### Finding the biaxial strain in the (0001) plane that gives Zr3NbC4 (R-3m) a chosen density

The question here is at which biaxial strain in the (0001) plane the density of Zr3NbC4 (R-3m) reaches 7.23 g/cm³, within 0.02 g/cm³. We answer it with PBEsol calculations in VASP. The list of possible settings is short: -2, -1, 0, +1 and +2 %. Nothing outside that list can be run.

At 0 %, our first calculation comes out at 7.02 g/cm³.

Here the physics tells us where to go: stretching a crystal usually lowers its density. Our value is too low, so we step to -2 % and get 7.22 g/cm³.

That is within the tolerance, and the search stops after two runs.